We want to find, among 10 crystals that contain tin, a crystal with an elastic constant C44 of 113 GPa, allowing 1 GPa either way. The elastic constant C44 is calculated for one candidate after another with PET-OMAD-S in UPET.

The following table collects the volume per atom of each candidate from earlier calculations.

```
candidate     structure  volume per atom (Å³)
Mg3Sn        Cu3Au type                 21.77
Mg2SiSnN4           I-4                 12.25
HfAgSn            P-62m                 20.11
LuZnSn     half-Heusler                 22.45
MgAg2SnS4           I-4                 23.21
SrMg2InSn          I4mm                 27.25
InAgSn             P3m1                 22.62
ZrSn3Se8           R-3m                 26.00
SiSn              P-6m2                 26.88
Sc2SnTe4          I-4m2                 29.89
```

For crystals that contain tin, earlier results suggest that a larger volume per atom usually goes with a lower elastic constant C44. This helps us decide which candidate to try.

To begin, we take HfAgSn, which gives 53 GPa.

We are below the target, so we go to Mg2SiSnN4, whose volume per atom of 12.25 Å³ is smaller. This gives 113 GPa.

This lies within the tolerance, so the search ends with this crystal.